Among 8 crystals of space group P4/mmm, one is sought whose maximum zone-centre phonon frequency without LO shift equals 632.53 cm⁻¹ to within 10.00 cm⁻¹. Candidates are calculated one by one with PBE in the unnamed code.

The bulk modulus of each candidate is known from earlier calculations and is listed below.

```
candidate,bulk modulus (GPa)
AlInPt5,179.9
Pd2SiGe,137.6
BaLaCu2O6,142.5
Hf3NbO8,249.4
Ba2SrZr3O9,150.6
TaCrC2,268.8
Mg6Zn2CN,64.8
Li2MgSb,35.8
```

Earlier results for crystals of space group P4/mmm show that those with a higher bulk modulus mostly have a higher maximum zone-centre phonon frequency without LO shift. This guides the choice.

Starting with BaLaCu2O6, the result is 502.02 cm⁻¹.

The value lies below the target. Next comes AlInPt5, which has a higher bulk modulus, namely 179.9 GPa, and gives 359.23 cm⁻¹.

Contrary to the expected tendency, AlInPt5 lies further from the target than before. The bulk modulus alone does not decide the outcome, and the search goes on. To raise the value, a candidate with a higher bulk modulus is taken: TaCrC2, at 268.8 GPa. The result is 637.82 cm⁻¹.

This crystal fulfils the condition. The search ends after three runs.